The target is a mean nearest-neighbour distance of 1.768 Å for SiO2 (rutile), to within 0.001 Å. The setting varied is strain along [001] under uniaxial stress, and each run uses BKS in LAMMPS. Calculations are available only at the following settings: 0, +0.75, +1.5 and +2.25 %.

The search begins at +0.75 %, with a result of 1.761 Å.

It is known that stretching a crystal usually moves its atoms apart. With the current value too low, the next run uses +1.5 % and yields 1.768 Å.

Here the result is close enough to 1.768 Å to fall within the tolerance, which ends the search.